**Finding a crystal with a chosen bulk modulus among crystals that contain chlorine**

The question is which of 10 crystals that contain chlorine has a bulk modulus of 21 GPa, to within 1 GPa. To answer it, we calculate the bulk modulus candidate by candidate, using optB88-vdW in CP2K. Earlier calculations give us the volume per atom of every candidate, listed here:

```
candidate  structure  volume per atom (Å³)
Na4ClF3        Pm-3m                 15.68
Pt2NCl         P-4m2                 15.86
KNbCl6         F-43m                 29.09
LiAgCl2          R3m                 23.76
CsRbICl         P4mm                 47.45
AuCl        P4_2/ncm                 25.10
La2I3Cl3        Amm2                 32.59
CsSnICl2      P4/mmm                 40.16
TiCl4           P2/c                 24.37
Na2ClF        P4/mmm                 18.24
```

We can use a trend seen in earlier results for crystals that contain chlorine. Those with a larger volume per atom mostly have a lower bulk modulus, which tells us where to look. Our first candidate, La2I3Cl3, gives 27 GPa. We are above the target, which points to a larger volume per atom. The next candidate is CsSnICl2, with a volume per atom of 40.16 Å³, and it gives 21 GPa. This crystal matches the target of 21 GPa, so we are done after two runs.